Here we search for the strain along [100] under uniaxial stress that gives TaNbP2 (Pmm2) a uniaxial stress of 1.79 GPa, within 0.20 GPa. Each run is a calculation with LDA in VASP 6.6.1. We can only run the calculations at the following settings: -1, -0.5, +0.5 and +1 %. Values in between are not available.

We start at −0.5 % and get −1.15 GPa. So far the value is too low. Here some physics helps: more stretching needs more tensile stress. Following that, we try +0.5 % and get 1.13 GPa. If we draw a straight line through the last two results, it hits the target at about +0.79 %. We run the nearest available setting, +1 %, and get 2.23 GPa. No setting hits the target of 1.79 GPa. It falls between the results for +0.5 % and +1 %, which sit next to each other, yet both miss by more than the tolerance. The nearest result comes from +1 %: 2.23 GPa. Drawing a straight line between the two gives an estimate of about +0.80 %.